# Finding the biaxial strain in the (0001) plane that gives SiSn (P-6m2) a target band gap

At which biaxial strain in the (0001) plane does the band gap of SiSn (P-6m2) come to 0.252 eV, within 0.007 eV? To answer this, r2SCAN calculations are run in GPAW at several settings. The set of settings for which runs can be carried out is fixed to -2.4, -1.6, -0.8 and 0 %.

A first run is made at 0 %. It gives 0.384 eV.

With the first run at the edge of the available settings already too high, the search can only continue in one direction. It proceeds to −0.8 %, where the result is 0.380 eV.

The last step went the right way but not far enough, so the next run is at −1.6 %, further on. It gives 0.323 eV.

From the last two runs, a linear estimate puts the target at about −2.60 %. The run is made at −2.4 %, the nearest available setting, and gives 0.254 eV.

The search is complete after four runs, because this value is within the tolerance.